Among 12 crystals that contain zinc, we want one whose bulk modulus is 23.5 GPa, within 4.0 GPa. The bulk modulus comes from SevenNet-l3i5 calculations in SevenNet, one crystal at a time.

For each candidate, the formation energy is known from earlier work. Here are the values.

| candidate | formation energy (eV/atom) |
|---|---|
| Zn7HgSe7S (Pm) | −0.6401 |
| Zn4TeSeS2 (P-4m2) | −0.6680 |
| Mg5ZnAl2 (Amm2) | −0.0043 |
| ZnHg4Te4Se (I-4) | −0.2389 |
| Ca2ZnCdO4 (P4/mmm) | −2.0098 |
| ZnCdSnO4 (Pmma) | −1.4150 |
| Zn2SiGeAs4 (Ama2) | −0.1600 |
| Na4ZnTe2Cl2 (I4/mmm) | −1.0771 |
| Mn3Zn2CdTe6 (P312) | −0.1441 |
| Zn5Hg2TeS6 (R3m) | −0.5250 |
| ZnGeH6 (R-3) | 0.2477 |
| ZnSnAs2 (I-42d) | −0.1952 |

For crystals that contain zinc, earlier results show that a higher formation energy mostly goes with a lower bulk modulus. We use this to pick the next candidate.

The first candidate is Ca2ZnCdO4. The calculation gives 123.2 GPa.

The result is too high, so we go to a higher formation energy. The next candidate is Mn3Zn2CdTe6 (formation energy −0.1441 eV/atom). We get 45.8 GPa.

The result is too high. Next comes a crystal with a higher formation energy. We take ZnGeH6 (0.2477 eV/atom) and get 25.1 GPa.

This is the crystal we were looking for.